### Screening crystals that contain hydrogen by elastic constant C44

The search covers 12 crystals that contain hydrogen and seeks an elastic constant C44 of 55.4 GPa, within 2.0 GPa, using PBEsol in Quantum ESPRESSO 7.5 for one candidate after another. The table below lists the volume per atom for each candidate, taken from earlier calculations.

```
candidate  structure  volume per atom (Å³)
Ca2HN           R-3m                  15.6
K2CdH4        I4/mmm                  15.9
SrHCl       P6_3/mmc                  19.1
Ca2FeH6        Fm-3m                   9.2
Sr2RuH6        Fm-3m                  11.8
Ba2RuH6        Fm-3m                  14.0
Mg2FeH6        Fm-3m                   7.1
CaGaSiH         P3m1                  16.4
CsH        CsCl type                  25.8
Na2PtH6        Fm-3m                  10.6
Mg2RuH6        Fm-3m                   7.9
Ca2RuH6        Fm-3m                  10.0
```

The search relies on a trend from earlier results for crystals that contain hydrogen: where the volume per atom is larger, the elastic constant C44 is mostly lower.

Starting with Ca2HN, the search obtains 31.4 GPa. Too low. A candidate with a smaller volume per atom follows, namely Mg2RuH6 at 7.9 Å³, and yields 56.0 GPa. The crystal therefore fits the target, which ends the search.